## Screening crystals of space group P6_3/mcm for a target density

Among 11 crystals of space group P6_3/mcm, one with a density of 1.935 g/cm³, within 0.200 g/cm³, is sought. Calculations use PBE in VASP, one candidate per run. The candidates, with their known mean atomic mass:

| candidate | mean atomic mass (u) |
|---|---|
| Ge | 73 |
| ZnS3 | 40 |
| Mg3C | 21 |
| CoH3 | 15 |
| Al3N | 24 |
| TaP3 | 68 |
| AlH7 | 4 |
| TiBr3 | 72 |
| Ba | 137 |
| TaW2Ge3 | 128 |
| Ge3N | 58 |

Among crystals of space group P6_3/mcm, a higher mean atomic mass has mostly gone with a higher density in earlier results. The search uses this to choose candidates.

First run: TaP3, giving 6.771 g/cm³.

AlH7 follows, chosen for its lower mean atomic mass of 4 u. Result: 0.621 g/cm³.

To raise the value, Mg3C (mean atomic mass 21 u, so higher) is tried: 1.917 g/cm³.

This is close enough to 1.935 g/cm³. The crystal sought has been found after three runs.